**Finding the biaxial strain in the (0001) plane at which Rh2Ir (CdI2 type) reaches a target density**

To find out at which biaxial strain in the (0001) plane the density of Rh2Ir (CdI2 type) equals 16.02 g/cm³ to within 0.03 g/cm³, a series of PET-MAD-S 1.6 calculations was run in UPET 0.3.1. Only the settings -2.4, -1.6, -0.8 and 0 % were available for the runs.

I started with a run at 0 %, which gives 15.81 g/cm³. It is known that stretching a crystal usually lowers its density. As the current value was too low, this pointed towards -0.8 %, and that run returned 16.00 g/cm³. As this falls within the allowed deviation from 16.02 g/cm³, the search stopped here, having taken two runs in total.